A search was made for the biaxial strain in the (10-10) plane that brought the density of Si (P6_3/mmc) to 2.188 g/cm³, within 0.010 g/cm³, using calculations with PET-OMat-S in UPET. Only the settings -3, -1.5, 0, +1.5 and +3 % were accessible to the calculations.

The initial setting was 0 %, for which 2.284 g/cm³ was obtained. The current value was too high, and because stretching a crystal usually lowers its density, the search turned to the side this implied. At +3 % the result was 2.181 g/cm³. As this was within the tolerance, the search stopped at that point.